A target formation energy among crystals that contain lanthanum

Among 11 crystals that contain lanthanum, the aim is to find one whose formation energy equals -0.81 eV/atom to within 0.10 eV/atom. Candidates are calculated one after another with MACE-MPA-0 in MACE. For each candidate, the volume per atom is known from earlier calculations and is given below.

| candidate | structure | volume per atom (Å³) |
|---|---|---|
| Sr2LaHfO6 | Fm-3m | 16.80 |
| NaLaHf2O6 | Imm2 | 13.44 |
| LaIn2Sn | P4/mmm | 27.54 |
| KLaHf2Se6 | P4/mmm | 28.02 |
| K2La2Si3O10 | I4/mmm | 11.95 |
| LaNbSi2O8 | I-4m2 | 12.25 |
| RbLaGe2O6 | P4/mmm | 11.85 |
| LaSc2InO6 | R32 | 13.22 |
| Ba2Na3LaO6 | P4/mmm | 18.11 |
| La8Sn5Pb | I-4 | 33.71 |
| LaLuSc2O6 | P4/mmm | 13.10 |

For crystals that contain lanthanum, earlier results indicate that the volume per atom and the formation energy mostly rise together: a larger volume per atom tends to accompany a higher formation energy. The choice of candidates follows this. For K2La2Si3O10, the first candidate, the calculation gives -2.83 eV/atom. The result lies below the target. The search therefore moves to KLaHf2Se6, whose volume per atom is larger at 28.02 Å³, and obtains -1.37 eV/atom. Too low a value calls for a larger volume per atom, so La8Sn5Pb (33.71 Å³) follows. It gives -0.76 eV/atom. This crystal fulfils the condition, which concludes the search.